Screening crystals that contain germanium for a target effective electron mass

Among 8 crystals that contain germanium, one with an effective electron mass of 0.518 mₑ, within 0.010 mₑ, is sought. Calculations with LDA+U in SIESTA are run one candidate at a time. For each candidate, earlier calculations provide the minimum direct gap. These values are given in the table.

```
candidate,structure,minimum direct gap (eV)
Li8GeSnO8,Amm2,3.22
SiGeSn2O8,Cmm2,1.19
HfGeO4,Cmmm,1.41
ZrGeSn2O8,Cmm2,1.64
HfGeSn2O8,Cmm2,1.60
HfTiGe2O6,Amm2,2.55
TiGeSn2O8,Cmm2,1.88
SiGeO4,P6_3mc,4.19
```

Among crystals that contain germanium, a larger minimum direct gap mostly goes with a larger effective electron mass. This follows from earlier results and guides the search.

The search begins with HfGeSn2O8. Its effective electron mass is 0.264 mₑ.

This is under the target. Next is Li8GeSnO8, with a larger minimum direct gap of 3.22 eV. The result is 0.587 mₑ.

Joining the last two results by a straight line points to a minimum direct gap near 2.87 eV. HfTiGe2O6 is nearest among those left, with 2.55 eV, and gives 0.521 mₑ.

This crystal is the one we looked for. The search ends here.